### The strain along [001] under uniaxial stress at which GdRh3B (Pm-3m) reaches a chosen mean nearest-neighbour distance

We look for the strain along [001] under uniaxial stress that brings the mean nearest-neighbour distance of GdRh3B (Pm-3m) to 2.2758 Å, allowing a deviation of 0.0010 Å. The runs are MACE-MPA-0 calculations carried out in MACE 0.3.16. Here the available settings are -3.6, -2.4, -1.2 and 0 %, and results exist for no others.

We begin at 0 % and obtain 2.2854 Å. As the value we have is too high, we use the fact that stretching a crystal usually moves its atoms apart to decide where to go next. This points to -2.4 %, for which the calculation gives 2.2663 Å. The linear estimate from the last two runs is about -1.2 %, so the next run is at the nearest available setting, -1.2 %. It gives 2.2757 Å. With this result inside the tolerance, the search is finished.

In order of execution, the runs just described are summarised below.

```
strain (%)  mean nearest-neighbour distance (Å)
0                                        2.2854
-2.4                                     2.2663
-1.2                                     2.2757
```